Which of 12 crystals that contain gallium has a bulk modulus of 41.9 GPa, within 3.0 GPa? The bulk modulus is calculated for one candidate at a time with RPBE in SIESTA. For each candidate, the volume per atom from earlier calculations is as follows.

| candidate | structure | volume per atom (Å³) |
|---|---|---|
| GaSb | wurtzite | 31.5 |
| GaAs | NiAs type | 20.9 |
| GaAs | Pa-3 | 23.3 |
| GaInSbAs | Pmm2 | 31.4 |
| Sc3GaC | Pm-3m | 18.5 |
| GaInCu2O4 | P-3m1 | 13.4 |
| ScGaCu2O4 | P-3m1 | 12.7 |
| GaInBiAs | Pmm2 | 33.2 |
| GaAs | rock salt | 20.6 |
| AlGaInP3 | P3m1 | 23.4 |
| GaP | wurtzite | 21.8 |
| GaN | wurtzite | 12.2 |

The choice is guided by earlier results for crystals that contain gallium, in which the bulk modulus is mostly lower where the volume per atom is larger.

1. The first calculation, of GaP, yields 71.4 GPa.
2. The value is too high. GaInSbAs is calculated next, because its volume per atom of 31.4 Å³ is larger. The result is 42.3 GPa.

This meets the target of 41.9 GPa within the tolerance, so the crystal is the one looked for.